Target: a density of 6.693 g/cm³ for CuRhO2 (R-3m), within 0.010 g/cm³. Variable: biaxial strain in the (0001) plane. Method: optB88-vdW in CP2K 2026.2. The available settings are limited to -0.8, 0, +0.8 and +1.6 %.

Run 1 at 0 % yields 6.758 g/cm³. Stretching a crystal usually lowers its density. With the value too high, the next run uses +0.8 % and gives 6.692 g/cm³. The result lies within tolerance. Total: two runs. Interpolation between runs puts exactly 6.693 g/cm³ at about +0.788 %.